Suppose we want the electron affinity of Ge (diamond) to be 4.102 eV, give or take 0.006 eV. What thickness of a hydrogen-capped film with (111) faces is needed? Calculations with r2SCAN, using VASP, will tell us. The crystal structures used here had already been relaxed with PBE, which is a different method. Runs are possible at 6.7, 10, 13.3 and 16.6 Å, and at no other settings in between or beyond these.

Starting at 13.3 Å, we obtain 4.083 eV. This is below the target. To see which way to move, we need a second run, so we try 16.6 Å and get 4.105 eV. That is close enough to the target of 4.102 eV, and we can stop.